# Selecting from films with (100) faces that contain arsenic for a required ionisation energy

The aim is to find which of 13 films with (100) faces that contain arsenic has an ionisation energy of 5.728 eV to within 0.050 eV. Candidates are taken one at a time and calculated with HSE06@PBE in GPAW 26.7.0. Structural relaxation was done beforehand with PBEsol.

From earlier calculations, the band gap of each candidate is already known. The values are listed below.

```
candidate	crystal structure	film	band gap (eV)
Al2In3As5(100)	Imm2	4.2 Å	2.2
Al2GaAs3(100)	I-4m2	8.0 Å	1.7
InBAsP(100)	Pmn2_1	5.5 Å	0.9
Al2InAs3(100)	I-4m2	4.1 Å	2.3
AlGa2As2P(100)	I-4m2	7.9 Å	1.8
Al2Ga2In2Sb3As3(100)	–	8 Å, Sb at the surface	0.9
Al2InAsP2(100)	Imm2	8.0 Å	2.0
Al5As3P2(100)	Imm2	4.0 Å	2.8
Ga2InAs2P(100)	Imm2	8.1 Å	1.7
NaZnAs(100)	P4/nmm	10.3 Å	0.8
Al2InSbAs2(100)	Imm2	6.3 Å	0.7
AlGaInAs3(100)	Imm2	8.2 Å	1.6
Ga3As2P(100)	Imm2	5.9 Å	0.8
```

For films with (100) faces that contain arsenic, earlier calculations show that the ionisation energy is mostly higher where the band gap is larger. We made use of this trend when choosing candidates. First we calculate AlGaInAs3(100) and obtain 5.344 eV. Too low, so we move to a larger band gap. The candidate Al2In3As5(100) has 2.2 eV and gives 5.707 eV. This crystal is the one the search was after. Finding it took two runs in total.